For ScAlN2 (Pna2_1), the minimum direct gap is to be brought to 2.34 eV, within 0.02 eV, by varying the biaxial strain in the (100) plane. Calculations with LDA in SIESTA 5.4.2 supply the values. The geometries come from an earlier relaxation with PBEsol. The accessible settings are limited to -2.25, -1.5, -0.75 and 0 %.

Run one is made at −2.25 % and gives 2.13 eV.
A value too low at the extreme setting leaves settings on one side only. Of these, −1.5 % comes next. Its result is 2.26 eV.
A straight line through the last two runs reaches the target at about −1.04 %. The nearest available setting is −0.75 %, which gives 2.38 eV.
No available setting reaches the target of 2.34 eV within the tolerance. It lies between the results for the neighbouring settings −1.5 % and −0.75 %. The closer of these is −0.75 %, which gives 2.38 eV. By linear interpolation, the target would be reached at about −1.00 %.